Which of 13 crystals of space group Cm has a shear modulus of 56 GPa, within 4 GPa? We calculate the shear modulus with PBE in the unnamed plane-wave code, one candidate at a time. Earlier calculations give the volume per atom of each candidate, listed in the table below.

| candidate | volume per atom (Å³) |
|---|---|
| Al5InAs5P | 23.9 |
| AlGa3O6 | 10.7 |
| Si2SnC3 | 12.3 |
| AlGaIn4N6 | 14.3 |
| Al6SbAs3P2 | 23.5 |
| TaNb2N3 | 10.9 |
| Ca2Mg4AsN3 | 15.9 |
| Zn3CdTe2SeS | 27.0 |
| Si6GeSn2C3 | 17.6 |
| Al3Ga3Sb2As4 | 25.6 |
| AlGa2InAs4 | 25.0 |
| Al6As5P | 23.0 |
| Sc2Sn2Te5 | 32.2 |

We pick candidates with one trend in mind. In earlier results for crystals of space group Cm, a larger volume per atom mostly came with a lower shear modulus. We start with Sc2Sn2Te5. Its shear modulus is 21 GPa. That is too low, so the next candidate should have a smaller volume per atom: Al3Ga3Sb2As4, with 25.6 Å³. It gives 36 GPa. From a linear estimate based on the last two runs, the target should lie at a volume per atom near 16.8 Å³. The closest candidate left is Si6GeSn2C3, with 17.6 Å³. Its result is 69 GPa. Fitting a straight line through the last two results, the target lies near a volume per atom of 20.8 Å³. So we try Al6As5P, with a volume per atom of 23.0 Å³, and obtain 41 GPa. The search ends here without a hit. The rule that guided it, combined with what we computed, points to a volume per atom somewhere from 17.6 Å³ to 23.0 Å³. There is no untried candidate in that interval, so we stop. For the record, the closest result was the one for Si6GeSn2C3, at 69 GPa.